To determine which of 14 crystals with the rock-salt structure has a lattice parameter a of 6.732 Å (tolerance 0.080 Å), successive vdW-DF calculations were performed in VASP 6.6.1, one candidate at a time.

The following table gives the known mean atomic mass of each candidate.

| candidate | mean atomic mass (u) |
|---|---|
| YSb | 105 |
| ScS | 39 |
| AuPd | 152 |
| PbSe | 143 |
| InTe | 121 |
| BaS | 85 |
| NiO | 37 |
| PbTe | 167 |
| PbS | 120 |
| NaI | 75 |
| LaTe | 133 |
| CdO | 64 |
| MoP | 63 |
| HfC | 95 |

For crystals with the rock-salt structure, previous calculations indicate that those with a higher mean atomic mass mostly also have a larger lattice parameter a, and the next candidate was chosen on this basis. For the first candidate, InTe, the calculation gave 6.453 Å. To raise the value, a candidate with a higher mean atomic mass was selected. LaTe, with 133 u, gave 6.590 Å. Fitting a straight line to the last two results suggests a mean atomic mass of roughly 145 u. PbSe, at 143 u, is the closest of the candidates left and gave 6.330 Å. Against expectation, PbSe took the value further from the target. The mean atomic mass therefore does not determine the outcome on its own, and the search proceeded. With the result below the target, the search moved to PbTe, whose mean atomic mass is higher at 167 u, and obtained 6.696 Å. As the value lies within the tolerance, this is the crystal sought, found after four runs.